Using PBEsol in GPAW, we vary the pressure for AlCuAg (Imm2) until its lattice parameter a comes to 3.0019 Å, within 0.0020 Å. The set of possible settings is limited to 0, 1.5, 3 and 6 GPa.

Starting at 0 GPa, we get 3.0257 Å. Because pressure usually shortens the lattice parameters, a value that is too high calls for 3 GPa next. This run gives 3.0032 Å. The result lies within the tolerance, and the search is done after two runs.